The task is to find the number of layers at which BN (R3m) has a minimum direct gap of 4.361 eV, to within 0.030 eV. The calculations use rev-vdW-DF2 in Quantum ESPRESSO 7.5. The calculations can be set up for the following settings and no others: 1, 2, 3 and 5 layers.

At 1 layer, the first calculation yields 4.677 eV. The first result, taken at an end of the range, was too high. This leaves only one direction open. Running with 2 layers gives 4.500 eV. The step helped but was too small. At 3 layers the result is 4.357 eV. The value is close enough to the target, so the search ends after three runs.